Among 14 crystals that contain gallium, we look for a maximum zone-centre phonon frequency without LO shift of 230.2 cm⁻¹, within 20.0 cm⁻¹. Calculations with PET-OMat-S in UPET handle one candidate at a time.

The mean atomic mass of each candidate is known in advance, as the table shows:

| candidate | structure | mean atomic mass (u) |
|---|---|---|
| VGaSb4O10 | Cm | 48 |
| AlGa4P5 | R3m | 46 |
| Ga2In3BN6 | Cm | 48 |
| VGaPb2O6 | P4/mmm | 63 |
| ScAl4GaN6 | Cm | 26 |
| Al2Ga4Sb3P3 | Pm | 66 |
| Mn6GaGe | P4/mmm | 59 |
| GaFe2N | P2_1 | 49 |
| Ga5Sb4As | Cm | 91 |
| ScAl3Ga2N6 | P3m1 | 29 |
| YGa5N6 | Cm | 43 |
| VGaGeC | R3m | 51 |
| YSc2GaN4 | Pmmm | 38 |
| AlGaBiP | P3m1 | 84 |

In earlier results for crystals that contain gallium, those with a higher mean atomic mass mostly had a lower maximum zone-centre phonon frequency without LO shift. This rule shapes which candidate comes next. The first candidate is Ga2In3BN6. Its maximum zone-centre phonon frequency without LO shift comes out at 957.2 cm⁻¹. That is too high, so the next candidate should have a higher mean atomic mass. The choice is Ga5Sb4As, whose mean atomic mass is 91 u. It gives 231.5 cm⁻¹. That result is close enough to the target of 230.2 cm⁻¹. The search ends with this crystal.